This search goes through 12 crystals of space group I-4 to find one with a refractive index of 2.17, within 0.03. Candidates are calculated one by one with PBEsol, using Quantum ESPRESSO.

From earlier calculations, the minimum direct gap of every candidate is already known:

```
candidate	minimum direct gap (eV)
YAl2InN4	2.2
Al2CdS4	2.8
AlAsO4	4.4
Mg2SiGeN4	3.5
HfSnS4	1.7
Zn2InPN4	1.9
MgGa2GeN4	2.0
LiH2N	3.4
ScAl2GaN4	3.3
Ga2HgS4	1.6
Ga2CdS4	2.2
LiGeBO4	5.0
```

Earlier results for crystals of space group I-4 show that those with a larger minimum direct gap mostly have a lower refractive index. This rule guides the choice of the next candidate.

The first calculation is for YAl2InN4 and gives 2.50. This is too high, so the next candidate should have a larger minimum direct gap. We take ScAl2GaN4, whose minimum direct gap is 3.3 eV. It gives 2.39. The result is above the target. The next choice is a crystal with a larger minimum direct gap: AlAsO4, at 4.4 eV. It gives 1.57. Linear estimate from the last two results: minimum direct gap about 3.6 eV. The nearest remaining candidate, Mg2SiGeN4 at 3.5 eV, gives 2.19. So the answer is Mg2SiGeN4, with 2.19, found after four runs.